# Searching crystals that contain indium for a given Debye temperature

This section looks for one among 16 crystals that contain indium with a Debye temperature of 187.81 K, within 10.00 K. Candidates are calculated one at a time with SevenNet-0 in SevenNet 0.13.0. Below, the mean nearest-neighbour distance of each candidate is given. All values stem from earlier calculations.

```
candidate	structure	mean nearest-neighbour distance (Å)
Lu3InS4	Pm-3m	2.7356
Ba2NbInO6	P4/mmm	2.2124
In6As5P	Cm	2.6331
Sc4InN5	Immm	2.2493
Mg6InSn	P4/mmm	3.1714
In3SbAsN	P3m1	2.4608
In2Se2S	Cm	2.5692
Sc2In4O9	Cm	2.1476
AlGa3In2As6	P3m1	2.5240
ScAlGaInS6	R3	2.4563
In7Cu4Sb	R3m	2.7691
InCuAgRh	Pmmm	2.7786
InSb	wurtzite	2.8736
AlIn2As3	Cm	2.5786
YV2InO8	I-4	1.8534
GaIn4As5	Imm2	2.6065
```

Among crystals that contain indium, the mean nearest-neighbour distance and the Debye temperature mostly move in opposite directions. So a larger mean nearest-neighbour distance points to a lower Debye temperature. This guides the next choice.

The search starts with AlGa3In2As6. It gives 231.12 K. The result is too high. The next candidate is In6As5P, with a larger mean nearest-neighbour distance of 2.6331 Å. It gives 201.66 K. On a straight line through the last two points, the target lies at a mean nearest-neighbour distance of about 2.6844 Å. Lu3InS4, with 2.7356 Å, is nearest among those left. Its result is 190.68 K. The value is close enough to 187.81 K. This crystal is therefore the answer.